# Search over uniaxial strain along z for a chosen volume per atom of KCl (rock salt)

For KCl (rock salt), the uniaxial strain along z that gives a volume per atom of 32.65 Å³, within 0.06 Å³, is sought with PBE calculations in the unnamed code. Runs can be made at -3, -2.5, -2, -1, -0.5, 0, +0.5, +1, +1.5, +2 and +3 % and at no other settings.

The first run, at +1 %, gives 32.81 Å³. The value so far is too high. Since stretching a crystal usually gives it more volume, the next run uses 0 %, which gives 32.48 Å³. A linear estimate from the last two runs puts the target near +0.52 %. The closest setting, +0.5 %, yields 32.65 Å³. The result lies within tolerance, and the search is complete after three runs.

Every run described, listed in order:

| strain (%) | volume per atom (Å³) |
|---|---|
| 1 | 32.81 |
| 0 | 32.48 |
| 0.5 | 32.65 |